## Which of the crystals of space group P3m1 has the mean nearest-neighbour distance I want?

I look for a mean nearest-neighbour distance of 2.634 Å, within 0.030 Å, among 10 crystals of space group P3m1. The calculations are done with PET-OMat-S in UPET, one crystal at a time. What I have to start with is the mean atomic mass of each candidate, listed below.

| candidate | mean atomic mass (u) |
|---|---|
| Si5Sn3C4 | 45 |
| Zn5Hg3Te8 | 122 |
| MnNiPt | 103 |
| ZrSi3Ge4 | 58 |
| Si4Ge3Sn | 56 |
| ZnCrSe2 | 69 |
| Ge11Pb5 | 115 |
| ZrTaCN | 75 |
| Ge2PbC3 | 65 |
| TaRuW | 155 |

Earlier results tell me that, for crystals of space group P3m1, the mean nearest-neighbour distance mostly follows the mean atomic mass. This guides which candidate I try next.

For MnNiPt, the first candidate, I find 2.539 Å.

That is too low, so I turn to a crystal with a higher mean atomic mass: Zn5Hg3Te8, at 122 u. It gives 2.713 Å.

A linear estimate from the last two runs gives a mean atomic mass of about 113 u. The closest candidate still available is Ge11Pb5, at 115 u, and it comes out at 2.630 Å.

That meets the target 2.634 Å within the tolerance, so the search ends with this crystal.